On the strain along [11-20] under uniaxial stress required for a given uniaxial stress in MoC (WC type)

At which strain along [11-20] under uniaxial stress does the uniaxial stress of MoC (WC type) reach -4.42 GPa, within 0.80 GPa? This was determined by PBEsol calculations in ABINIT 10.8.3. The setting may take the values -1.5, -0.75, +0.75 and +1.5 % and no others.

The first run, at -1.5 %, gives -8.84 GPa.
So far the value is too low. It is known that more stretching needs more tensile stress. The search therefore continues with +0.75 %, and the result is 4.13 GPa.
From a linear estimate based on the last two runs, about -0.73 % is expected to give the target. The calculation is therefore run at -0.75 % and returns -4.37 GPa.
This value meets the target within the tolerance, and the search is therefore complete.